We're looking through 11 crystals of three elements for a minimum direct gap of 3.64 eV, with a tolerance of 0.20 eV. The minimum direct gap of each candidate is calculated with revPBE in VASP 6.6.1 as we go. These calculations start from structures relaxed earlier with another method, namely PBEsol. What we have to start with is the mean atomic mass of each one:

| candidate | structure | mean atomic mass (u) |
|---|---|---|
| HfSi3C4 | P3m1 | 39 |
| YAlO3 | Pnma | 33 |
| Zr3GeO8 | P-43m | 40 |
| Y2Si2O7 | P2_1/m | 31 |
| ScTaO4 | Cmc2_1 | 48 |
| Ga2AsP | Pm | 61 |
| Si3GeO8 | P2 | 24 |
| ZnAl2O4 | spinel | 26 |
| LaTaO4 | P2_1/c | 64 |
| LiNbS2 | P6_3/mmc | 41 |
| LaNbO4 | P-4m2 | 49 |

So for crystals of three elements, earlier results say the mean atomic mass and the minimum direct gap mostly move in opposite directions. A higher mean atomic mass tends to mean a smaller minimum direct gap, and we pick on that basis. First up is Si3GeO8, at 4.36 eV. The result exceeds the target, and the search turns to a higher mean atomic mass. The choice is Y2Si2O7, at 31 u, which yields 5.61 eV. So Y2Si2O7 is a step the wrong way, which tells us there's more to this than the mean atomic mass. Because the result is too high, a candidate with a higher mean atomic mass followed, namely ScTaO4 with 48 u. The calculated value is 3.51 eV. That matches 3.64 eV, so the search ends here after three runs.